Tuning the lattice parameter c of CuPN2 (I-42d) through the share of P replaced by Mo

The aim of this part of the work was to locate the share of P replaced by Mo for which the lattice parameter c of CuPN2 (I-42d) equals 7.7679 Å within a tolerance of 0.0200 Å. The calculations were carried out with PBEsol in the unnamed plane-wave code. Since runs are possible only at 0, 6.25, 10 and 25 %, the answer is restricted to these values.

Starting at 25 %, we obtain 8.2054 Å.

With the first run at the edge of the range giving too high a value, the search could continue in one direction only, and the run at 6.25 % then gave 7.8935 Å.

The direction of the last step was correct, but its size was insufficient. A run further along, at 0 %, gives 7.7652 Å.

This value lies within the tolerance, so the search was complete after three runs.

The table below lists all of the runs described above in the order in which they were performed.

```json
[
  {"share replaced (%)": 25, "c (Å)": 8.2054},
  {"share replaced (%)": 6.25, "c (Å)": 7.8935},
  {"share replaced (%)": 0, "c (Å)": 7.7652}
]
```